# Setting the mean nearest-neighbour distance of Ag (fcc) by thickness of a film with (001) faces

For Ag (fcc), the thickness of a film with (001) faces is varied until the mean nearest-neighbour distance equals 2.8030 Å within 0.0020 Å. Each run is an LDA calculation in VASP. Only the settings 4, 8, 12 and 16 Å can be run.

The search starts at 4 Å, which gives 2.7746 Å. The first run used an end setting of the range and the result was too low. Only settings on one side remain. The next run uses 8 Å, which gives 2.8018 Å. The target of 2.8030 Å is met within tolerance, and the search stops here.